This search goes through 14 crystals of four elements, calculating the mean nearest-neighbour distance of each in turn with vdW-DF-cx in SIESTA, until one reaches 3.0847 Å within 0.0300 Å. Each candidate's mean atomic mass is known in advance and listed below.

| candidate | mean atomic mass (u) |
|---|---|
| BaCaHf2O6 (Amm2) | 63.0 |
| TiMnBr2O2 (Pmm2) | 49.1 |
| Na2HfSnO4 (Cm) | 50.9 |
| ScGeSbSe4 (R3m) | 79.3 |
| SnBiSbTe4 (R3m) | 137.1 |
| Mg2Cd3Hg3Se8 (P222) | 101.2 |
| TiZnCl2O2 (Pmm2) | 36.0 |
| ScGe2SbTe5 (P3m1) | 105.6 |
| ZrMoCN (P3m1) | 53.3 |
| Zr2HfCN2 (I4/mmm) | 66.8 |
| BaCaPdO3 (C2/c) | 55.3 |
| Al2GaSbAs2 (P3m1) | 65.9 |
| ZnHg2SeS2 (Imm2) | 101.6 |
| SrLaGaO4 (I4mm) | 51.5 |

Among crystals of four elements, earlier results show that a higher mean atomic mass mostly goes with a larger mean nearest-neighbour distance, and the choice follows this.

The first candidate is ScGe2SbTe5, and its mean nearest-neighbour distance comes out as 2.9413 Å. That is too low, so a crystal with a higher mean atomic mass is next: SnBiSbTe4, whose mean atomic mass is 137.1 u. It gives 3.1057 Å. This crystal is the one sought, matching 3.0847 Å. The search ends after two runs.